At what share of Se replaced by Te does the lattice parameter a of Cd4Se3S (P-43m) reach 6.2361 Å, within 0.0200 Å? We answer this with PBEsol calculations in VASP. Runs are limited to 0, 33.3, 66.7 and 100 %, and no intermediate settings are available.

The first run, at 100 %, gives 6.3266 Å. A value that is too high at the outermost setting leaves only one direction for the search. The next run therefore used 66.7 %, and the value obtained was 6.2270 Å. The target value is thus reached within the tolerance, and the search ends at this point. From an interpolation between the runs, exactly 6.2361 Å would lie near 69.7 %.